### Share of Na replaced by Li and the maximum zone-centre vibration frequency of NaNO2 (Imm2)

PBEsol calculations in VASP 6.6.1 locate the share of Na replaced by Li that gives NaNO2 (Imm2) a maximum zone-centre vibration frequency of 1359.07 cm⁻¹, within 0.70 cm⁻¹. The setup permits calculations at 0, 33.3, 66.7 and 100 % and at no other settings.

A first calculation at 0 % returns 1343.65 cm⁻¹.

The search opens at the extreme end of the range, and the result there is too low. That leaves settings on one side only. We run 33.3 % next and obtain 1345.71 cm⁻¹.

The step helps but does not reach the target. The next run, at 66.7 %, gives 1350.78 cm⁻¹.

The last step goes the right way but not far enough, so the next run moves on to 100 %. It gives 1358.63 cm⁻¹.

This is close enough to 1359.07 cm⁻¹ to meet the tolerance, so no further runs follow.